The target is a lattice parameter a of 3.22 Å for NbW (CsCl type), with a tolerance of 0.01 Å. The pressure is varied between runs, each calculated with PET-MAD-S 1.6 in UPET 0.3.1. At settings other than 0, 4, 8 and 16 GPa, no runs could be done.

A first run is made at 0 GPa. It gives 3.24 Å. It is known that pressure usually shortens the lattice parameters. With the current value too high, the search therefore moves to 8 GPa, where the result is 3.19 Å. A straight line through the last two runs reaches the target at about 3.2 GPa. The nearest available setting is 4 GPa, which gives 3.22 Å. This result is close enough to the target of 3.22 Å, so the search stops here, after three runs in total.